Runs with PBEsol in GPAW 26.7.0 are used to pin down the share of C replaced by B at which the lattice parameter c of Si5SnC6 (Cm) equals 7.564 Å, to within 0.005 Å. The set-up allows 0, 5.56, 8.33 and 16.67 % only, so any answer has to come from one of these.

A first calculation at 0 % comes out at 7.540 Å.
As the opening run used the end-most setting and the result was too low, the search can only go one way from here. 5.56 % gave 7.565 Å.
That is near enough to 7.564 Å. Search finished after two runs.